MoN (P6_3mc): finding the biaxial strain in the (0001) plane that gives the wanted strain normal to the plane

Here we look for a biaxial strain in the (0001) plane that brings the strain normal to the plane of MoN (P6_3mc) to 0.7 %. The tolerance is 0.1 %. The runs use PET-OMAD-S in UPET. Keep the available settings in mind. They are -1.5, -0.75, +0.75 and +1.5 %, and nothing in between.

The first run, at -0.75 %, gives 0.5 %. With the value too low, we look to what we know: a crystal that is stretched in a plane usually gets thinner across it. This points to -1.5 %, which gives 1.1 %. Here the search ends without a match. Between the neighbouring settings -1.5 % and -0.75 %, the results bracket 0.7 %. Neither is close enough. The closer one is -0.75 %, at 0.5 %. A straight-line estimate puts the target at roughly -1.00 %.